This memo records a search among 10 crystals that contain bismuth for a band gap of 0.80 eV within 0.08 eV, calculating one candidate at a time with r2SCAN in the unnamed code.

For each candidate, volume per atom is already available from earlier calculations:

```
candidate  structure  volume per atom (Å³)
Li2NbBiO6        R-3                11.172
In4BiSb3        I4mm                30.469
Tl4Bi3Sb      I4/mmm                31.227
La2AlBiO6      Fm-3m                13.716
RuPbBi2O6       Pmm2                16.439
K3Au3Bi2       P-6m2                30.024
InBiSbAs         R3m                27.618
NaBiSe2         R-3m                26.909
InBiO3           R3c                14.493
InBiF4          Cmmm                21.425
```

Among crystals that contain bismuth, volume per atom and band gap mostly move in opposite directions in earlier results: a larger volume per atom goes with a smaller band gap. The search uses this.

Candidate 1: InBiF4. Result: 1.55 eV.

The result is above the target, so the next candidate has a larger volume per atom: NaBiSe2, at 26.909 Å³. It gives 1.47 eV.

Since the value exceeds the target, Tl4Bi3Sb is chosen next for its larger volume per atom of 31.227 Å³. Result: 0.00 eV.

Joining the last two results by a straight line gives a volume per atom of roughly 28.877 Å³ for the target. The closest candidate left is K3Au3Bi2, with 30.024 Å³. It gives 0.00 eV.

The last value is too low. Moving to a smaller volume per atom, the next candidate is InBiSbAs, with 27.618 Å³. It gives 0.00 eV.

The volume per atom window set by the results and the search rule, 26.909 Å³ to 27.618 Å³, contains no untried candidate, so the search ends without a match. The closest result was for NaBiSe2, which gave 1.47 eV.